# Tuning the minimum direct gap of KTaO3 (cubic perovskite) by pressure

We determine the pressure at which the minimum direct gap of KTaO3 (cubic perovskite) reaches 2.81 eV, within 0.01 eV, using PBEsol calculations in VASP. Calculations are available only at 0, 5, 10, 15 and 20 GPa.

Starting at 0 GPa, we obtain 2.70 eV. Because the first run, at the end of the range, produced a value below the target, the search continued on the only side left. The run at 5 GPa gave 2.74 eV.

A straight line through the two most recent points meets the target near 13.7 GPa. The run at 15 GPa, the nearest possible setting, yields 2.79 eV. The linear estimate from the last two runs places the target near 19.0 GPa. We run at 20 GPa, the closest available setting, and obtain 2.81 eV. The target of 2.81 eV is thus met within the tolerance, and the search stops here.

In order of execution, the runs are as follows.

```
pressure (GPa)  minimum direct gap (eV)
0                                  2.70
5                                  2.74
15                                 2.79
20                                 2.81
```